To settle which biaxial strain in the (0001) plane yields a density of 4.239 g/cm³ for SiSn (P-6m2), within 0.010 g/cm³, a series of PBE calculations was run in CP2K 2026.2. Because runs can only be performed at 0, +0.75, +1.5 and +2.25 %, the question comes down to choosing among these settings.

The first run, at 0 %, gives 4.324 g/cm³.

It is known that stretching a crystal usually lowers its density. Since the value found so far is too high, the search shifts accordingly to +0.75 %, where the result is 4.269 g/cm³.

A linear estimate from the last two runs points to roughly +1.16 %, so the next run uses the nearest available setting, +1.5 %, and yields 4.216 g/cm³.

Settings +0.75 % and +1.5 % sit next to each other in the available range, and the target of 4.239 g/cm³ falls between their results. Neither is close enough to count, however. The best that can be offered is +1.5 %, which gives 4.216 g/cm³, together with a linear estimate of about +1.17 % for where the target would be reached.